For 11 crystals of three elements, SevenNet-0 calculations in SevenNet determine the formation energy one crystal at a time until one matches -0.628 eV/atom within 0.100 eV/atom. From earlier calculations, the mean nearest-neighbour distance of every candidate is known:

```
candidate	mean nearest-neighbour distance (Å)
LaTaO4 (Cmc2_1)	2.04
MnCo2Sn3 (Imma)	2.63
Cs2ZrI6 (Fm-3m)	3.19
AlGaO3 (Imma)	1.86
MgZn4O5 (R3m)	2.00
MgHfO3 (R-3)	2.05
BaFe2P2 (I4/mmm)	2.43
GdGaO3 (R-3c)	2.05
ZnCd3Se4 (P-43m)	2.58
Ga4N3F3 (Cm)	1.93
YAlO3 (R-3c)	1.98
```

For crystals of three elements, earlier results link a larger mean nearest-neighbour distance to a higher formation energy in most cases, and the choice of the next candidate follows this trend.

We start with MgHfO3, whose formation energy comes out as -3.213 eV/atom.

Too low, so we choose MnCo2Sn3, whose mean nearest-neighbour distance is larger at 2.63 Å. Its result is -0.101 eV/atom.

A linear estimate from the last two results places the target near a mean nearest-neighbour distance of 2.53 Å. The closest remaining candidate is ZnCd3Se4, at 2.58 Å, which yields -0.647 eV/atom.

This crystal meets the target, and the search ends.